At what biaxial strain in the (010) plane does the minimum direct gap of Ge4SnTe4Se (Cm) reach 0.68 eV, to within 0.01 eV? We answer this with calculations using GLLB-SC in GPAW 26.7.0. The crystal structures used here had been relaxed beforehand with another method, r2SCAN. The setting cannot be varied freely here, because results can be obtained at -2, -1, 0, +1 and +2 % and at no other values.

A first calculation at 0 % yields 0.82 eV. We are above the target and do not yet know the direction to move in, so we calculate at +1 % as well and get 0.85 eV. We went the wrong way, so we now calculate at -1 %, on the opposite side, and get 0.75 eV. If the last two results are joined by a straight line, the target falls at about -2.4 %. We calculate at -2 %, the available setting nearest to it, and get 0.68 eV. Since this is close enough to the target of 0.68 eV, no further runs are needed.